We used VASP 6.6.1 with PBE to work out which biaxial strain in the (0001) plane gave TaCuS2 (P6_3mc) a volume per atom of 16.8 Å³, allowing 0.1 Å³ either way. Only the settings -3, -1.5, 0, +1.5 and +3 % are admissible for the calculations.

We started at -1.5 % and got 16.1 Å³. Since stretching a crystal usually gives it more volume, and our value was too low, we went to 0 % next. It came out at 16.5 Å³. Joining the last two results with a straight line pointed to about +1.1 % for the target. The run at +1.5 %, the nearest available setting, gave 16.8 Å³. That landed within the tolerance, which ended the search.